Using LDA in CP2K, we went through 12 crystals of space group P3m1 that contain sulfur one candidate at a time, looking for one with an effective electron mass of 0.212 mₑ, within 0.009 mₑ. We start from the minimum direct gap values of the candidates, which earlier calculations have already provided.

| candidate | minimum direct gap (eV) |
|---|---|
| MgHgS2 | 0.60 |
| Sn3SeS5 | 1.17 |
| ZnCd7S8 | 0.96 |
| Al8Te3Se3S2 | 1.16 |
| Mg4TeSeS2 | 1.14 |
| SiSeS | 1.41 |
| Pb4TeSeS2 | 1.06 |
| Zn5HgS6 | 0.91 |
| Cd5HgS6 | 0.48 |
| Ga8Te2Se3S3 | 0.47 |
| Zn3Cd3SeS5 | 1.04 |
| GaInS2 | 0.82 |

Earlier results for crystals of space group P3m1 that contain sulfur show that those with a larger minimum direct gap mostly have a larger effective electron mass, and we use this to guide the choice among them.

1. The search starts with Zn3Cd3SeS5, which gives 0.116 mₑ.
2. Since the value is too low, the next candidate should have a larger minimum direct gap. We chose Sn3SeS5, with 1.17 eV, and found 0.311 mₑ.
3. A linear estimate from the two latest results points to a minimum direct gap around 1.10 eV, and Mg4TeSeS2 (1.14 eV) is the nearest candidate still left. It gives 0.208 mₑ.

This is close enough to 0.212 mₑ to satisfy the tolerance, and we take this crystal as the result.